**Search over the biaxial strain in the (0001) plane for a target mean nearest-neighbour distance of GaBN2 (P3m1)**

Calculations with PBEsol in VASP 6.6.1 are used to find the biaxial strain in the (0001) plane at which GaBN2 (P3m1) has a mean nearest-neighbour distance of 1.6389 Å, to within 0.0010 Å. Calculations are available for -2, -1, 0, +1 and +2 % only.

Starting at +1 %, a value of 1.6573 Å is obtained.

So far the value is too high. 0 % is tried next, since stretching a crystal usually moves its atoms apart. It gives 1.6513 Å.

Linear estimation from the last two results gives about -2.1 %. At -2 %, the nearest setting available, 1.6393 Å is obtained.

This result lies within the tolerance, so no further runs are made.